Films with (101) faces: a search by ionisation energy

Which of these 13 films with (101) faces has an ionisation energy of 4.620 eV, within 0.100 eV? We calculate the ionisation energy for one candidate at a time, using PBEsol in VASP.

Here is the band gap for each candidate, as found in earlier calculations:

```
candidate       crystal structure                    film  band gap (eV)
ScAlN2(101)              I4_1/amd                   7.7 Å           1.32
BaZn2AsP(101)                   –   8 Å, P at the surface           0.68
Sc2BiBrO4(101)             P4/mmm                   7.2 Å           2.85
SnO2(101)                  rutile                  10.7 Å           0.75
RbInTe2(101)                    –  8 Å, Rb at the surface           1.35
ZrGeO4(101)                I4_1/a                   8.8 Å           3.33
MgTaNbO6(101)             P-42_1m                   8.4 Å           2.84
InTe(101)                  I4/mcm                   8.1 Å           0.20
HfO2(101)                P4_2/nmc                   5.8 Å           4.17
BaSrCl4(101)               P4/mmm                  12.3 Å           5.14
TlS(101)                   I4/mcm                   7.7 Å           1.02
SiO2(101)                  rutile                   9.0 Å           3.79
SrFe2As2(101)              I4/mmm                   3.7 Å           0.26
```

Earlier results for films with (101) faces show that those with a larger band gap mostly have a higher ionisation energy. We use this to guide our choice.

1. For ZrGeO4(101), the first one we try, the ionisation energy is 6.170 eV.
2. Too high. So we look for a smaller band gap and choose RbInTe2(101), at 1.35 eV. Its result is 4.618 eV.

That is the crystal we wanted. The search ends here.